The question addressed here is which of 8 crystals that contain gallium reaches a minimum direct gap of 0.66 eV, allowing a deviation of 0.05 eV. Candidates were calculated singly with r2SCAN+SOC in VASP. Structural relaxation was carried out beforehand with r2SCAN, and the resulting structures were used without further change. The following table gives the previously known mean atomic mass for every candidate.

<table>
<tr><th>candidate</th><th>mean atomic mass (u)</th></tr>
<tr><td>Al3GaSbAs3 (R3m)</td><td>62.15</td></tr>
<tr><td>GaAgSe2 (P-4m2)</td><td>83.88</td></tr>
<tr><td>Ga4SbP3 (P-43m)</td><td>61.70</td></tr>
<tr><td>AgGaS2 (P-4m2)</td><td>60.43</td></tr>
<tr><td>Ga4AsP3 (P-43m)</td><td>55.84</td></tr>
<tr><td>Ga3Fe (P4_2/mnm)</td><td>66.25</td></tr>
<tr><td>Ga2AsP (P-4m2)</td><td>61.34</td></tr>
<tr><td>AlGaO3 (R3c)</td><td>28.94</td></tr>
</table>

Among crystals that contain gallium, a higher mean atomic mass has in earlier results mostly gone together with a smaller minimum direct gap, and the search makes use of this. For AlGaO3, the first candidate, the calculated minimum direct gap is 4.83 eV. As the result exceeds the target, the search moves to a higher mean atomic mass. The next candidate, Al3GaSbAs3 (62.15 u), yields 0.36 eV. The last two results define a straight line. It reaches the target at a mean atomic mass of about 59.92 u. Among those left, AgGaS2 is closest, at 60.43 u, and gives 1.10 eV. To lower the result, a candidate with a higher mean atomic mass is needed. Ga4SbP3, at 61.70 u, gives 0.63 eV. This crystal meets the target within the tolerance and is the one sought.